# Finding the thickness of a film with (100) faces that gives Co2C (Pnnm) a chosen density of states near the Fermi level

The aim is to find the thickness of a film with (100) faces that gives Co2C (Pnnm) a density of states near the Fermi level of 1.28 states/eV per atom, to within 0.02 states/eV per atom. Runs with PBE in GPAW with local orbitals settle the question. Each crystal structure had first been relaxed with PBEsol, and these calculations build on that. Runs are available only at the following settings: 4.3, 6.5, 8.6 and 10.8 Å.

Starting at 6.5 Å, the calculation gives 1.35 states/eV per atom. The value is above the target, and a single run cannot tell the direction. A second run at 4.3 Å gives 1.57 states/eV per atom. The last step went the wrong way, so the next run is at 10.8 Å, on the other side. It gives 1.16 states/eV per atom. The results at 6.5 Å and 10.8 Å bracket the target. A run at 8.6 Å, in between, gives 1.28 states/eV per atom. That is within the tolerance, so the search ends here.